Question: at which biaxial strain in the plane normal to [001] does the shortest interatomic distance of KTaO3 (cubic perovskite) reach 1.917 Å, within 0.003 Å? Calculations with LDA in the unnamed plane-wave code are used to find out. The available settings are -3, -2.4, -1.8, -1.2, -0.6 and 0 %, and no others can be run.

The first setting tried is 0 %, which gives 1.976 Å. Current value too high. As stretching a crystal usually moves its atoms apart, −1.2 % is the setting to try now. It gives 1.952 Å. The last two runs, joined by a straight line, put the target near −2.95 %. Next is −3 %, the nearest available, with 1.917 Å. That is within the tolerance of the target, so the search stops here.